Mean nearest-neighbour distance of CaSn3 (Cu3Au type) as a function of strain along [001] under uniaxial stress

Sought here is the strain along [001] under uniaxial stress at which CaSn3 (Cu3Au type) attains a mean nearest-neighbour distance of 3.3499 Å, within 0.0020 Å, as calculated with r2SCAN in the unnamed code. For this search, the permitted settings are 0, +1, +2 and +3 % and no others.

The first run, at +3 %, gives 3.3200 Å. A value that is too low, from a first run at an extreme setting, leaves settings on one side only. Next in line was +1 %, which gave 3.3390 Å. A straight line through the last two runs reaches the target at about −0.1 %. The nearest available setting is 0 %, which gives 3.3503 Å. This lies within the tolerance, and the search ends here.